# Screening crystals that contain indium by mean nearest-neighbour distance

Task: which of 10 crystals that contain indium has a mean nearest-neighbour distance of 1.918 Å, within 0.040 Å? We calculate the mean nearest-neighbour distance with LDA in CP2K, one candidate at a time. The table below lists the known mean atomic mass of each candidate.

```
candidate,structure,mean atomic mass (u)
MnInF4,P-43m,41.0
InB7N8,Amm2,18.9
InGe,zinc blende,93.7
Ga3In2As2N3,R3m,63.1
Al2GaInSb4,P-4m2,90.7
AlInS3,R32,47.6
Al5InSb6,Pm,81.7
InBi,P4/nmm,161.9
AlGaIn2N4,Pmm2,47.8
InAg,P-3m1,111.3
```

This rule holds for crystals that contain indium in earlier results: if the mean atomic mass is higher, the mean nearest-neighbour distance is mostly larger too. It guides the search.

The search begins with Al5InSb6, which gives 2.647 Å. The result is too high. Next comes a crystal with a lower mean atomic mass. We take MnInF4 (41.0 u) and get 1.945 Å. This value is close enough to 1.918 Å. We have found our crystal.